The question here is at which biaxial strain in the (001) plane the electronic permittivity of BaSe (rock salt) reaches 5.544, within 0.009, and calculations with PBEsol in Quantum ESPRESSO 7.5 are used to answer it. At our disposal are runs at the settings -0.75, 0, +0.75 and +1.5 % and at no others, and it is within this set that the answer has to be found.

The search opens with a run at −0.75 %, which gives 5.561.

The search began at an end of the available settings, where the result proved too high. With every remaining option on the opposite side, the natural next step was +0.75 %, and it produced 5.474.

The target is now bounded by the results at −0.75 % and +0.75 %. A run at 0 %, which lies between the two, gives 5.516.

No available setting gives a result within the tolerance. The target 5.544 falls between the results for the neighbouring settings −0.75 % and 0 %, yet both remain too far from it. Of these, −0.75 % comes closest, at 5.561. Interpolating linearly between them, the target would be reached near −0.47 %.